In this example, the question is which of 13 films that contain aluminium has a minimum direct gap of 1.33 eV, within 0.05 eV. We calculate the minimum direct gap for one candidate at a time, using PBEsol in the unnamed plane-wave code.

Earlier calculations give the mean nearest-neighbour distance of each candidate, listed in the table below.

<table>
<tr><th>candidate</th><th>crystal structure</th><th>film</th><th>mean nearest-neighbour distance (Å)</th></tr>
<tr><td>Al2GaP3(11-20)</td><td>P3m1</td><td>9.7 Å</td><td>2.34</td></tr>
<tr><td>AlCuO2(10-10)</td><td>P6_3/mmc</td><td>12.3 Å</td><td>1.85</td></tr>
<tr><td>Mg2AlAgS4(100)</td><td>I-42m</td><td>14.2 Å</td><td>2.31</td></tr>
<tr><td>Ga3AlAs4(11-20)</td><td>R3m</td><td>10.0 Å</td><td>2.44</td></tr>
<tr><td>AlIn4As2P3(11-20)</td><td>R3m</td><td>6.2 Å</td><td>2.50</td></tr>
<tr><td>AlGaIn2Sb4(11-20)</td><td>P3m1</td><td>11.2 Å</td><td>2.70</td></tr>
<tr><td>Al2CuAgTe4(100)</td><td>I-42m</td><td>6.1 Å</td><td>2.53</td></tr>
<tr><td>AlP(11-20)</td><td>wurtzite</td><td>17.4 Å</td><td>2.35</td></tr>
<tr><td>Al3In2Sb5(11-20)</td><td>R3m</td><td>8.9 Å</td><td>2.69</td></tr>
<tr><td>Al3InSb3As(11-20)</td><td>R3m</td><td>4.3 Å</td><td>2.66</td></tr>
<tr><td>Al3InAs4(010)</td><td>Cm</td><td>6.1 Å</td><td>2.46</td></tr>
<tr><td>ScAlGaN3(11-20)</td><td>P3m1</td><td>8.1 Å</td><td>1.90</td></tr>
<tr><td>AlGa2BAs4(11-20)</td><td>P3m1</td><td>7.7 Å</td><td>2.28</td></tr>
</table>

What do earlier results for films that contain aluminium tell us? Mostly, a larger mean nearest-neighbour distance goes together with a smaller minimum direct gap, and we will let this guide the choice.

First on the list is Ga3AlAs4(11-20), which gives a minimum direct gap of 1.00 eV.

That falls short, so the next candidate is AlGa2BAs4(11-20), with a smaller mean nearest-neighbour distance of 2.28 Å. Its result is 1.30 eV.

Here we have found the crystal we wanted, after two runs.